### GeSn (I-4m2): the share of Ge replaced by Si required for a given volume per atom

It was to be found at which share of Ge replaced by Si the volume per atom of GeSn (I-4m2) comes to 27.047 Å³, within 0.070 Å³. For this, calculations were run with GFN1-xTB in tblite 0.8.0. No runs can be made at settings other than 0, 33.3, 66.7 and 100 %.

At 66.7 %, the first run gave 27.733 Å³. Too high a value was obtained, and one run does not show which way to go. A second run at 0 % gave 28.546 Å³.

Going in the other direction, a run at 100 % was made, giving 27.056 Å³. This agrees with the target of 27.047 Å³ within the tolerance. In total, three runs were made.